The share of Au replaced by Pt required for the mean nearest-neighbour distance of LuZrAu4 (C2/m) to reach 2.834 Å, within a tolerance of 0.002 Å, is located by a series of PBE runs in the unnamed plane-wave code. Calculations were restricted to 0, 25, 50, 75 and 100 %.

An initial run at 50 % yields 2.844 Å.

Being too high, this value is followed by a second run at 75 %, which is needed to determine the direction of change and gives 2.833 Å.

The target of 2.834 Å is thus met within the tolerance, and no further runs were required.

If the runs are interpolated, exactly 2.834 Å is reached at about 72.7 %.